**Search over pressure for a chosen volume per atom in LaYGa2O6 (P4/mmm)**

The volume per atom of LaYGa2O6 (P4/mmm) is to be brought to 11.065 Å³ (tolerance 0.020 Å³) by varying the pressure. Each run uses PBEsol in VASP. The calculations can be done at 0, 3, 6 and 9 GPa and at no other settings.

Run 1, at 0 GPa, gives 11.222 Å³.

Current value: too high. Since pressure lowers the volume per atom, the next setting is 3 GPa. Result: 11.059 Å³. That meets the target 11.065 Å³ within tolerance. Search stopped after two runs.